Search over pressure for the band gap of Be4Te3Se (P-4m2)

The aim is the pressure at which Be4Te3Se (P-4m2) has a band gap of 3.01 eV, within 0.01 eV. Runs with PBEsol in GPAW 26.7.0 with local orbitals are used to find it. Structures used here come from an earlier relaxation with r2SCAN. Runs are available only at 0, 2, 4 and 6 GPa.

The run at 0 GPa comes first and gives 2.87 eV.

The starting setting lay at the limit of the range, and its value was below the target. All remaining candidates lay on one side of it. 4 GPa was tried next and gave 3.00 eV.

This meets the target of 3.01 eV within the tolerance, and the search stops after two runs.